Among 14 point defects in crystals that contain zinc, the search looks for one whose maximum gap near the Fermi level comes to 2.80 eV, give or take 0.10 eV, calculating candidates one by one with PBEsol in Quantum ESPRESSO 7.5. Each candidate's change in volume per atom has been calculated before, and those values are collected below.

| candidate | crystal structure | defect | change in volume (%) |
|---|---|---|---|
| Sr2ZnN2 | I4/mmm | Al-doped, cell of 25 atoms | 0.545 |
| BaZnAsF | P4/nmm | 12.5% O | 0.988 |
| Zn3GaInO6 | R3m | 5.56% F | 1.791 |
| ZnCd2Te2Se | Imm2 | Cu-doped, cell of 30 atoms | -0.964 |
| Zn2Cd2SeS3 | P3m1 | Li-doped, cell of 32 atoms | -0.422 |
| ZnO | zinc blende | 12.5% N | -0.359 |
| MgZnO2 | P3m1 | In-doped, cell of 32 atoms | 2.659 |
| ScZnGaO4 | R3m | F-doped, cell of 28 atoms | 2.262 |
| ZnAl2O4 | spinel | 12.5% Ga | 0.906 |
| Mg4ZnO5 | R-3m | 6.67% F | 2.834 |
| InGaZnO4 | R3m | Sr-doped, cell of 28 atoms | 2.770 |
| K4ZnAsP | R3m | Ba-doped, cell of 28 atoms | -0.024 |
| MgZn2O3 | P3m1 | Al-doped, cell of 36 atoms | 0.089 |
| SrZn2P2 | P-3m1 | As-doped, cell of 30 atoms | 0.815 |

In earlier calculations on point defects in crystals that contain zinc, a larger change in volume per atom has mostly been accompanied by a larger maximum gap near the Fermi level, which gives the search a sensible direction.

1. First in line is Cu-doped ZnCd2Te2Se, with a calculated maximum gap near the Fermi level of 0.51 eV.
2. Since the value is below the target, the search moves to a crystal with a larger change in volume per atom, namely Zn3GaInO6 with 5.56% F (1.791 %), which gives 0.70 eV.
3. That is too low, so the next candidate should have a larger change in volume per atom: Mg4ZnO5 with 6.67% F, with 2.834 %. It gives 2.76 eV.

The result sits close enough to the target to settle the matter, and the search ends with this crystal after three runs.